So, for Zr2CN (R-3m): which biaxial strain in the (0001) plane brings its density to 6.926 g/cm³, to within 0.010 g/cm³? We'll work it out with PET-MAD-S 1.6, using UPET. We can only run it at -1, -0.5, 0, +0.5 and +1 %, so those are the settings to pick from.

First try: 0 %, which gives 6.872 g/cm³.

We know that stretching a crystal usually lowers its density. With the current value too low, the sensible next step is -1 %, and that gives 6.969 g/cm³.

A linear estimate based on the last two runs says about -0.56 %. The nearest setting we have is -0.5 %, giving 6.920 g/cm³.

That lands inside the tolerance around the target of 6.926 g/cm³, so we stop.